The question addressed here was at which share of Ti replaced by Hf the shear modulus of Ti3Co3SiGe2 (P-6) would equal 72.3 GPa to within 0.7 GPa. It was answered with MACE-MPA-0 calculations in MACE. The grid of settings comprised 0, 33.3, 66.7 and 100 % only.

Starting at 66.7 %, we obtained 79.6 GPa. As the first result lay above the target and its dependence on the setting was not yet known, the next run was made at 0 %. This gave 71.8 GPa. This agreed with the target of 72.3 GPa within the tolerance, and no more runs were needed after two runs. An interpolation of the results indicated that exactly 72.3 GPa would be obtained at roughly 4.3 %.